Target: a volume per atom of 14.2 Å³, within 0.1 Å³. Candidates: 10 crystals that contain oxygen. Method: MACE-MPA-0+D3(BJ) in MACE, one candidate per run.

The following table lists the candidates with their mean atomic masses, which are known beforehand.

| candidate | structure | mean atomic mass (u) |
|---|---|---|
| SnSiO4 | I4_1md | 35 |
| ZrHfTi2O8 | I-4m2 | 41 |
| TiGe3O8 | C2/m | 33 |
| TaAlO4 | Pbcn | 45 |
| Sr3ZrTi2O9 | Cmmm | 40 |
| KHf2BiO6 | Amm2 | 70 |
| Ga2O3 | R-3c | 37 |
| TiO2 | Pbcn | 27 |
| Mg5ZnO6 | Cmmm | 24 |
| LaYScAlO6 | I-4 | 40 |

Earlier results show that volumes per atom of crystals that contain oxygen mostly rise with their mean atomic masses. The choice of candidates follows this.

1. The first candidate is TiO2. Its volume per atom comes out as 10.4 Å³.
2. The result falls short of the target. The next candidate has a higher mean atomic mass: TaAlO4 (45 u), which gives 10.2 Å³.
3. For TaAlO4, the value shifted in the wrong direction. The mean atomic mass therefore does not determine the result alone, and further candidates are needed. Since the value is below the target, KHf2BiO6 is chosen next for its higher mean atomic mass of 70 u. It yields 14.2 Å³.

The result matches the target, which identifies this crystal as the one sought and ends the search.